# Adjusting the density of Mo2TeSe3 (P3m1) by biaxial strain in the (0001) plane

For Mo2TeSe3 (P3m1), the task is to locate the biaxial strain in the (0001) plane that gives a density of 7.195 g/cm³, with a tolerance of 0.020 g/cm³. The runs are done with SevenNet-0+D3(BJ) in SevenNet. It is worth keeping in mind that the runs are limited to a fixed set of settings, namely -2.4, -1.2, 0, +1.2 and +2.4 %.

Our first run is at 0 %. It gives 7.261 g/cm³. As stretching a crystal usually lowers its density, and the present value is too high, the search moves towards +2.4 %. With this setting we obtain 7.051 g/cm³. Drawing a straight line through the last two results, we expect the target near +0.8 %. We run the closest available setting, +1.2 %, and obtain 7.156 g/cm³. No setting meets the tolerance. The target of 7.195 g/cm³ falls between the results for the neighbouring settings 0 % and +1.2 %, and there is no setting between these two to try. Of the two, +1.2 % comes closer, giving 7.156 g/cm³. Interpolating linearly, we would expect the target near +0.8 %.